# Adjusting the thickness of a film with (110) faces to reach a required mean nearest-neighbour distance of MoC (zinc blende)

The aim is to find the thickness of a film with (110) faces that brings the mean nearest-neighbour distance of MoC (zinc blende) to 1.976 Å, with a tolerance of 0.001 Å. Runs were done with PET-MAD-S 1.6 in UPET. Calculations can be carried out at 4.9, 8.2, 11.5 and 14.8 Å only.

At 14.8 Å, a value of 2.000 Å is obtained. 8.2 Å was taken next, giving 1.976 Å. This follows because the first run, made at an extreme setting, was too high, so only settings on one side were left. This falls within the tolerance, so the search is complete after two runs.